### LuScSi2O7 (C2): reaching a target strain normal to the plane by varying the biaxial strain in the (001) plane

We vary the biaxial strain in the (001) plane for LuScSi2O7 (C2). The goal is a strain normal to the plane of 2.992 %, within 0.300 %. The calculations use MACE-MPA-0 in MACE 0.3.16. The runs are limited to -3, -1.5, +1.5 and +3 %.

A first run at +1.5 % gives -1.500 %.

So far the result is too low. Since a crystal that is stretched in a plane usually gets thinner across it, we move to -1.5 %. The result is 1.517 %.

A straight line through the last two runs reaches the target at about -3.0 %. The nearest available setting is -3 %. It gives 3.049 %.

This result matches 2.992 % within the tolerance. So the search is complete.